Calculations with PET-OMAD-S in UPET 0.3.1 are used to find, among 15 crystals that contain aluminium, a crystal with a Grüneisen parameter of 1.92, within 0.06. The candidates are treated one at a time.

Previous calculations have established the shear modulus of each candidate. The table below presents these values.

| candidate | structure | shear modulus (GPa) |
|---|---|---|
| Y3AlC | Pm-3m | 67 |
| Al2GaSb2As | I-4m2 | 30 |
| Al4Rh3Ir | Im-3m | 104 |
| LiScAl6 | Fm-3m | 53 |
| Sc3AlN4 | I4/mmm | 163 |
| Al4SbAs3 | I-42m | 35 |
| Al4As3P | P-43m | 37 |
| GaAl3As4 | Pm | 35 |
| VAlB | Cmcm | 159 |
| AlB5N6 | P31m | 267 |
| TiAlNi2 | Heusler | 65 |
| Ba2SrAl3Ge3H3 | R3 | 35 |
| Al3Mo2 | I4/mmm | 59 |
| AlRh | CsCl type | 99 |
| AlNi | R-3m | 61 |

As earlier results for crystals that contain aluminium show, those with a higher shear modulus mostly have a larger Grüneisen parameter as well, and this relationship informs the order in which candidates are examined.

1. The calculation for AlNi, taken first, gives 1.82.
2. This value is too low, so a crystal with a higher shear modulus is considered next: Y3AlC, whose shear modulus is 67 GPa. It gives 1.44.
3. With Y3AlC, the result diverged from the target in spite of the rule of thumb, which suggests that more than the shear modulus is involved. To raise the result, a candidate with a higher shear modulus is selected, namely Al4Rh3Ir (104 GPa). It yields 1.95.

The result matches the target of 1.92 within the tolerance, so this crystal is identified as the one sought.